## Selecting from crystals that contain lead by shear modulus

Which of 8 crystals that contain lead has a shear modulus of 107.52 GPa, within 3.00 GPa? We calculate the shear modulus for one candidate at a time, with PBEsol in VASP. We already know the mean nearest-neighbour distance of every candidate from earlier calculations. Here they are.

```
candidate    structure  mean nearest-neighbour distance (Å)
Cd3PbSe4         Pm-3m                                2.878
SrHf2PbO6       P4/mmm                                2.216
SnPb2Se2S         Immm                                2.954
CdPbO3             R-3                                2.175
BaTaAlPbO6       F-43m                                2.123
HgPb3Te4         Pm-3m                                3.172
Ni3Pb       Cu3Au type                                2.651
Si2SnPbO8         Cmmm                                1.848
```

We draw on earlier results for crystals that contain lead. In these, a larger mean nearest-neighbour distance mostly means a lower shear modulus. That steers the choice.

The search begins with Ni3Pb, at a shear modulus of 72.33 GPa. Below the target. Next comes CdPbO3, with a smaller mean nearest-neighbour distance of 2.175 Å. It gives 38.16 GPa. Against expectation, CdPbO3 takes us further from the target. Other factors besides the mean nearest-neighbour distance matter. We keep searching. We need a higher value, so we move to a smaller mean nearest-neighbour distance. Si2SnPbO8 has 1.848 Å and gives 107.21 GPa. That matches the target of 107.52 GPa, and we stop here after three runs.